Finding the pressure at which CsRbPtCl6 (F-43m) reaches a target band gap

The task is to tune the pressure for CsRbPtCl6 (F-43m) until its band gap is 3.22 eV, give or take 0.05 eV. Each run is an HSE06@PBE calculation in GPAW. The crystal structures were relaxed beforehand with PBEsol. The available settings are 0, 2, 4 and 8 GPa. No other values can be run.

At 0 GPa, the first run gives 3.34 eV.

The first run used the setting at one end of the range, and its value came out too high. Only settings on one side remain, so 2 GPa is next. It gives 3.09 eV.

No setting meets the target. 0 GPa and 2 GPa are neighbours, and 3.22 eV lies between their results. Neither result is within the tolerance. The closest is 0 GPa, with 3.34 eV. A straight line between the two results reaches 3.22 eV at about 1.0 GPa.